For SrO (rock salt), we search for the share of Sr replaced by Ca that brings the Poisson's ratio to 0.219, within 0.001. Each run uses PBEsol in VASP. Only the settings 0, 25, 50, 75 and 100 % are available for a run, and the search stays within them.

Starting at 25 %, we find 0.234. Too high, and with only one run we cannot yet choose a direction. At 50 %, the second run yields 0.230.

We continue in the same direction to 100 %, since the last step did not go far enough. The result is 0.219. The search ends here, since the result matches 0.219 within the tolerance.